Finding the biaxial strain in the (001) plane that gives Al3Sb2As (Imm2) the wanted density

Goal: find the biaxial strain in the (001) plane at which Al3Sb2As (Imm2) has a density of 3.908 g/cm³, give or take 0.005 g/cm³. Method: PET-OMat-S in UPET 0.3.1. The runs are limited to the following settings: 0, +0.8, +1.6 and +2.4 %.

Run 1 at 0 % comes out at 3.972 g/cm³.

The value so far is too high. Since stretching a crystal usually lowers its density, the next run goes to +1.6 %, which gives 3.908 g/cm³.

Good enough. The search ends here, after two runs in total.